Matching a given density among crystals of space group Pmm2

The aim is to find which of 12 crystals of space group Pmm2 has a density of 6.93 g/cm³, within 0.30 g/cm³. The density is calculated for one candidate at a time with PBEsol in VASP.

The table below lists each candidate together with its mean atomic mass, which is already known.

| candidate | mean atomic mass (u) |
|---|---|
| Al4NiCu2Rh | 50 |
| Ta2WMoP4 | 96 |
| HfPbBi2O6 | 90 |
| Al2InBSbP3 | 49 |
| ZrTiTa2N4 | 70 |
| ScCuSeS | 55 |
| TiMoC2 | 42 |
| Al2GaBSb4 | 78 |
| HfNb2MoN4 | 65 |
| AlCuSeS | 50 |
| CsLiTa2O6 | 60 |
| FeCoNi | 58 |

Among crystals of space group Pmm2, earlier calculations indicate that those with a higher mean atomic mass generally also have a higher density, and the selection was made on this basis.

1. The first candidate is HfNb2MoN4, with a calculated density of 10.25 g/cm³.
2. The value exceeds the target. The next candidate therefore has a lower mean atomic mass: TiMoC2, at 42 u, which gives 6.73 g/cm³.

This crystal is therefore the one sought.